Tuning the mean nearest-neighbour distance of FeTeS (Pmn2_1) by thickness of a film with (100) faces

Using PET-OMat-S in UPET 0.3.1, we look for the thickness of a film with (100) faces at which the mean nearest-neighbour distance of FeTeS (Pmn2_1) comes to 2.225 Å, with a tolerance of 0.002 Å. The calculations are possible at 3.6, 5.4, 7.2 and 9 Å and at no other setting.

The first run, at 5.4 Å, gives 2.233 Å. We are above the target but cannot yet tell which way to go, so we run at 7.2 Å as well. This gives 2.252 Å.

We reverse the direction and run at 3.6 Å, on the other side, which gives 2.224 Å. The result falls within the tolerance, so no further run is needed.

Here are all the runs described above, listed from first to last:

```
thickness (Å)  mean nearest-neighbour distance (Å)
5.4                                          2.233
7.2                                          2.252
3.6                                          2.224
```